Search over pressure for a specified density of Mg2Sn (antifluorite)

We require the pressure that brings the density of Mg2Sn (antifluorite) to 3.68 g/cm³ (tolerance 0.02 g/cm³). Runs were made with Quantum ESPRESSO 7.5 at the PBE+D3(BJ) level. For this study, calculations are possible at 0, 1.5, 3, 4.5 and 6 GPa and at no other setting.

At 4.5 GPa the result is 4.00 g/cm³. The result stands too high, and pressure raises the density. On that basis 3 GPa is chosen next and gives 3.90 g/cm³. On a linear estimate the target lies at roughly -0.3 GPa, so the next run was at 0 GPa. It gives 3.68 g/cm³. 0 GPa gives 3.68 g/cm³, which satisfies the target. In total, three runs were needed.

The table below lists each run in turn, from first to last.

\begin{tabular}{lr}
\hline
pressure (GPa) & density (g/cm³) \\
\hline
4.5 & 4.00 \\
3 & 3.90 \\
0 & 3.68 \\
\hline
\end{tabular}